The search covers 9 crystals of space group P3m1. The goal is a maximum zone-centre phonon frequency without LO shift within 40.00 cm⁻¹ of 201.76 cm⁻¹, computed with r2SCAN in the unnamed plane-wave code for one candidate after another. Known volumes per atom from earlier calculations, one per candidate:

| candidate | volume per atom (Å³) |
|---|---|
| In3BN4 | 13.29 |
| TiV2MoN4 | 9.18 |
| ZnCd5Se6 | 27.80 |
| Cu2AgRu | 13.59 |
| SiC2 | 8.89 |
| Al2CuRh | 13.97 |
| AlIn2SbP2 | 26.89 |
| TaNbN | 13.50 |
| GaIn5SbN5 | 17.60 |

Earlier results for crystals of space group P3m1 show that those with a larger volume per atom mostly have a lower maximum zone-centre phonon frequency without LO shift. This guides the choice.

Al2CuRh is calculated first and gives 377.39 cm⁻¹.

Since the value exceeds the target, we pick GaIn5SbN5, with a larger volume per atom of 17.60 Å³. Its result is 682.86 cm⁻¹.

GaIn5SbN5 goes against the rule of thumb, since its result lies further from the target. The volume per atom alone does not decide the outcome. To bring the value down, the next choice has a larger volume per atom: AlIn2SbP2, with 26.89 Å³, giving 424.23 cm⁻¹.

The result lies above the target. A crystal with a larger volume per atom comes next, ZnCd5Se6 (27.80 Å³), and gives 223.86 cm⁻¹.

This crystal is the match, and the search concludes.